We want the biaxial strain in the (001) plane that brings the volume per atom of Hf5C2N3 (C2/m) to 11.7 Å³, with a tolerance of 0.1 Å³. To find it, we run calculations with MACE-MPA-0 in MACE at several settings. Keep in mind that results can be obtained for -4.5, -3, -1.5 and 0 % only, so those are the settings we can check.

Our first try is at 0 %, and it comes out at 11.9 Å³.

The value so far is too high. Since stretching a crystal usually gives it more volume, the next setting should be -1.5 %. It gives 11.7 Å³. We are within the tolerance now, and the search stops.